The question was which of 12 crystals of space group Cm that contain fluorine had a band gap of 5.01 eV, within 0.20 eV. I calculated the band gap for one candidate at a time with PBE in VASP 6.6.1.

I started from the formation energy values that earlier calculations had produced for the candidates:

| candidate | formation energy (eV/atom) |
|---|---|
| KScHg2F8 | −2.4286 |
| KMg2ScF8 | −3.4572 |
| Mg2Zn2HF7 | −2.5755 |
| KScCd2F8 | −2.7628 |
| Ba2Sn2N3F3 | −1.1961 |
| BaMgCl2F2 | −2.9550 |
| Al4As3F3 | −1.5430 |
| KScZn2F8 | −2.8444 |
| Mg2Zn2H5F3 | −1.0828 |
| Ba2Ti2N3F3 | −2.1007 |
| Sb4As2PNF2 | −0.3642 |
| InTlBi2F8 | −2.1881 |

Earlier results for crystals of space group Cm that contain fluorine showed that those with a higher formation energy mostly had a smaller band gap, so I used that to guide the choice.

First I calculated KScZn2F8. Its band gap was 4.16 eV. Too low, so I moved to a lower formation energy and tried KMg2ScF8, whose formation energy is −3.4572 eV/atom. The result was 5.09 eV. The result was within the tolerance, so the search among the crystals ended here after two runs.